Among 13 point defects in crystals that contain hafnium, which one reaches a change in volume per atom of 3.13 %, to within 0.20 %? Candidates are calculated one by one with PBE+D3(BJ) in VASP 6.6.1.

The following table shows the distance to the site's neighbours of the candidates, as obtained in earlier calculations.

| candidate | crystal structure | defect | mean distance to neighbours (Å) |
|---|---|---|---|
| HfS3 | P2_1/m | 4.17% I, +1.5% biaxial strain in the (001) plane | 2.725 |
| ZrHf3Se5S3 | P3m1 | Sc-doped, cell of 36 atoms | 2.629 |
| HfSn3Se8 | P2/m | Te-doped, cell of 24 atoms | 2.908 |
| Hf4Se7S | Cm | Sb-doped, cell of 24 atoms | 2.930 |
| HfS2 | CdI2 type | P-doped, +1.6% biaxial strain in the (0001) plane, cell of 27 atoms | 2.567 |
| ZrHfS4 | P-3m1 | P-doped, +1.5% biaxial strain in the (0001) plane, cell of 24 atoms | 2.572 |
| ZrHf2TaSe8 | P2/m | Sn-doped, cell of 24 atoms | 2.716 |
| Hf3TeSe3S2 | P3m1 | As-doped, cell of 36 atoms | 2.658 |
| HfTaSe4 | P-6m2 | Br-doped, cell of 24 atoms | 2.765 |
| HfO2 | CdI2 type | Se-doped, cell of 27 atoms | 2.652 |
| HfSnS4 | P-3m1 | Nb-doped, cell of 24 atoms | 2.501 |
| Hf2TeSe3 | P3m1 | Cl-doped, cell of 24 atoms | 2.713 |
| ZrHfSeS3 | P3m1 | I-doped, cell of 24 atoms | 2.944 |

Earlier results for point defects in crystals that contain hafnium show that those with a larger distance to the site's neighbours mostly have a larger change in volume per atom. This guides the choice of the next candidate. The calculation for Br-doped HfTaSe4, the first candidate, gives 0.28 %. That is too low, so the next candidate should have a larger distance to the site's neighbours: Te-doped HfSn3Se8, with 2.908 Å. It gives 1.35 %. Below target. The next choice is I-doped ZrHfSeS3, with a larger distance to the site's neighbours of 2.944 Å, giving 3.15 %. That matches the target of 3.13 %, and the search stops after three runs.